Finding the pressure that gives NiSi2 (Fm-3m) a chosen volume per atom

We want the pressure that brings the volume per atom of NiSi2 (Fm-3m) to 12.46 Å³, to within 0.06 Å³. Calculations with r2SCAN in the unnamed plane-wave code are used to find it. The available settings are -2, 0, 0.3, 0.7, 1.5, 3, 5, 7.5, 10 and 50 GPa. Calculations at any other setting cannot be requested.

Our first setting is 1.5 GPa. The result is 12.91 Å³. So far the result is too high, and pressure lowers the volume per atom. The search therefore moves to 5 GPa, on the side that corrects this, and obtains 12.65 Å³. Fitting a straight line to the last two runs places the target at about 7.56 GPa. We take 7.5 GPa, the nearest available setting, which yields 12.49 Å³. That is close enough to 12.46 Å³ to fall within the tolerance, and the search stops after three runs.